The goal here is to find, among 15 crystals of four elements, one with a formation energy of -3.495 eV/atom, within 0.100 eV/atom. Candidates were calculated one after another with PBEsol in VASP. Earlier calculations give the following values of mean nearest-neighbour distance for the candidates.

```
candidate	structure	mean nearest-neighbour distance (Å)
Ta3WMoC5	Imm2	2.19
Mg2TaFeO6	Fm-3m	2.01
Sr3LiRuO6	R-3c	2.13
Ni4CuAgSn2	R-3m	2.53
Al5GaAs5P	Cm	2.43
Zr2HfTiO8	C222	2.00
Cs2SnBr3Cl3	R3m	2.79
Sr2BBrN2	R-3m	2.05
ZnAlAuO4	R3m	1.95
GeSnPb2Se4	P4/mmm	2.98
Cs2CoCuF6	Fm-3m	2.22
LiLaRu2O6	P4/mmm	2.07
Ca2ScVO6	P4/mmm	2.04
Pb10Te3Se3S4	Amm2	2.97
Eu2CuAgP2	P-6m2	2.63
```

For crystals of four elements, previous calculations suggest a simple rule: where the mean nearest-neighbour distance is larger, the formation energy is mostly higher. The next candidate is picked accordingly.

The first candidate is GeSnPb2Se4, whose formation energy comes out at -0.393 eV/atom.

Since the value is too high, the next candidate should have a smaller mean nearest-neighbour distance. That is Zr2HfTiO8, at 2.00 Å, and it yields -3.444 eV/atom.

This crystal is the one we were looking for, so the search stops here.